At which biaxial strain in its plane does the mean nearest-neighbour distance of ZnBi2Te4 (single layer) reach 3.0237 Å, to within 0.0020 Å? Calculations with PBE in GPAW 26.7.0 answer the question. The available runs cover 0, +1.2, +2.4 and +3.6 % and nothing in between.

A first run at 0 % returns 2.9981 Å.

The value so far is too low. Since stretching a crystal usually moves its atoms apart, the next setting to try is +2.4 %, which gives 3.0237 Å. With the target reached within the tolerance, no further runs are needed. In total the search took two runs.